The question is at which biaxial strain in the (0001) plane the density of HgCdSe2 (P3m1) reaches 6.70 g/cm³, within 0.01 g/cm³. Calculations with PET-MAD-S 1.6 in UPET 0.3.1 answer it. Calculations are available only at -1, -0.5, 0, +0.5 and +1 %, so the answer must be chosen from these settings.

Starting at 0 % gives 6.66 g/cm³. Because stretching a crystal usually lowers its density, a value that is too low calls for a move to -0.5 %. That setting gives 6.70 g/cm³. This meets the target of 6.70 g/cm³ within the tolerance, and no further runs are needed.